The question addressed was at which pressure the lattice parameter a of Ge6O (P-31m) attains 5.41 Å, within 0.02 Å. It was answered by PBEsol calculations performed with GPAW. Only the settings 0, 5, 10 and 20 GPa can be used for the runs.

The first run, at 5 GPa, gave 5.26 Å.

A value that is too low has been obtained up to this point. Since pressure usually shortens the lattice parameters, the setting 0 GPa is selected next, and the result is 5.41 Å.

The tolerance is met, and the search is concluded with two runs in total.